The strain along [010] under uniaxial stress at which SnS (Cmcm) reaches a given onset of strong absorption

The runs below search for the strain along [010] under uniaxial stress that gives SnS (Cmcm) an onset of strong absorption of 1.307 eV, allowing 0.005 eV either way. They were done with LDA in Elk. The crystal structures had been relaxed with r2SCAN+rVV10 before these calculations were made. Within this data set, results can only be looked up at -1.6, -0.8, 0, +0.8 and +1.6 %.

Starting at 0 %, the calculation gives 1.263 eV. Too low so far. A second point is needed to find the direction, and the run at +0.8 % gives 1.290 eV.

A straight line through the last two runs reaches the target at about +1.30 %. The nearest available setting is +1.6 %, which gives 1.307 eV. This meets the target of 1.307 eV within the tolerance. The search took three runs in total.